**Identifying, among crystals of space group P3m1 that contain selenium, a crystal with a given longitudinal speed of sound**

To find which of 10 crystals of space group P3m1 that contain selenium reaches a longitudinal speed of sound of 3.043 km/s to within 0.080 km/s, candidates were calculated in turn using PET-MAD-S 1.6 as implemented in UPET 0.3.1. The table below gives the known mean atomic mass of every candidate.

```json
[
  {"candidate": "MgZnSeS", "mean atomic mass (u)": 50.18},
  {"candidate": "ZnHgTeSe", "mean atomic mass (u)": 118.14},
  {"candidate": "GaCuTeSe", "mean atomic mass (u)": 84.96},
  {"candidate": "Ge8Sn4Te8SeS3", "mean atomic mass (u)": 93.83},
  {"candidate": "Zn4SeS3", "mean atomic mass (u)": 54.58},
  {"candidate": "Zn2Cd2TeSe2S", "mean atomic mass (u)": 84.15},
  {"candidate": "ZnCdSeS", "mean atomic mass (u)": 72.21},
  {"candidate": "CdHg2Se3", "mean atomic mass (u)": 125.08},
  {"candidate": "Zn2CdTe2Se", "mean atomic mass (u)": 96.22},
  {"candidate": "Cd3HgTe2SeS", "mean atomic mass (u)": 113.01}
]
```

In earlier results for crystals of space group P3m1 that contain selenium, the longitudinal speed of sound mostly falls as the mean atomic mass rises, and this relation guided which candidate came next.

1. A calculation for Zn2CdTe2Se, the first candidate, yields 3.581 km/s.
2. As the value is above the target, Cd3HgTe2SeS is chosen next for its higher mean atomic mass of 113.01 u, and it gives 3.115 km/s.

Its result meets the target of 3.043 km/s within the tolerance, which identifies it as the crystal sought.